Target mean nearest-neighbour distance of ZnS (P6_3mc) and the corresponding biaxial strain in the (10-10) plane

At what biaxial strain in the (10-10) plane does ZnS (P6_3mc) have a mean nearest-neighbour distance of 2.310 Å, within 0.001 Å? This is determined by calculation, using PBEsol in VASP. Runs are limited to -1.6, -0.8, 0, +0.8 and +1.6 %, and no intermediate settings are available.

The initial run was made at 0 % and gave 2.320 Å.

The result stands too high, and stretching a crystal usually moves its atoms apart. On that basis -0.8 % is chosen next and gives 2.311 Å.

The result is within tolerance of the target of 2.310 Å, and the search closes here.